### Biaxial strain in the (11-20) plane required for a target mean nearest-neighbour distance in Al2Ga3InN6 (P3m1)

The question considered is which biaxial strain in the (11-20) plane brings the mean nearest-neighbour distance of Al2Ga3InN6 (P3m1) to 1.9250 Å, with a tolerance of 0.0020 Å. It is answered by PET-MAD-S 1.6 calculations in UPET 0.3.1. Calculations are available only at the following settings: -1, 0, +1 and +2 %.

Starting at 0 %, the value obtained is 1.9374 Å.

As stretching a crystal usually moves its atoms apart, and the value obtained so far was too high, the search continued with -1 %. The result was 1.9262 Å.

This is within the tolerance, and the search ends here.